**Finding the share of Zn replaced by Mg that gives ZnO (rock salt) its target density**

This memo tracks a search: for ZnO (rock salt), what share of Zn replaced by Mg brings the density to 4.60 g/cm³ within 0.20 g/cm³? Each run uses PBE in VASP. The settings available for runs are 0, 25, 50, 75 and 100 %, and only those.

Our first run is at 75 %. It comes out at 4.31 g/cm³.

Too low so far. One run is not enough to know which way to go, so a second one at 50 % follows, giving 5.10 g/cm³. This one does not converge on a setting. The target, 4.60 g/cm³, lies between what 50 % and 75 % give, and both are outside the tolerance. 75 % comes closest with 4.31 g/cm³. Linear interpolation suggests about 66 % would hit it.